We want to find the thickness of a film with (110) faces at which Li2S (antifluorite) has a mean nearest-neighbour distance of 2.4415 Å, give or take 0.0030 Å. To find it, we run MACE-MPA-0 in MACE 0.3.16. Runs exist for 4, 8, 12 and 16 Å. Those are the only settings we can pick from.

Our first setting is 8 Å, and it gives 2.4142 Å. That's under the target, and a single run doesn't show the direction. So we try 12 Å, and that gives 2.4334 Å. That went the right way without reaching the target. Going further, to 16 Å, gives 2.4408 Å. This is close enough to the target of 2.4415 Å, and we can stop.

Putting it all together, this table shows each run in the sequence we did them.

```
thickness (Å)	mean nearest-neighbour distance (Å)
8	2.4142
12	2.4334
16	2.4408
```